### ScZnInO4 (R3m): volume per atom as a function of biaxial strain in the (0001) plane

The question addressed was at what biaxial strain in the (0001) plane the volume per atom of ScZnInO4 (R3m) would be 12.725 Å³, with a tolerance of 0.010 Å³. It was answered by a series of PBEsol calculations in Quantum ESPRESSO. The calculations were restricted to 0, +0.5, +1 and +1.5 %, and no other settings were available.

The initial setting was 0 %, for which 12.510 Å³ was obtained. The current value was too low, and because stretching a crystal usually gives it more volume, the search turned to the side this implied. At +0.5 % the result was 12.582 Å³.

A straight line through the last two results reached the target at about +1.49 %. The nearest available setting was +1.5 %, which gave 12.720 Å³. This value satisfied the tolerance set for the target, and the search finished after three runs in total.

All runs from the preceding account are collected in the table below, in chronological order.

```
strain (%)  volume per atom (Å³)
0                         12.510
0.5                       12.582
1.5                       12.720
```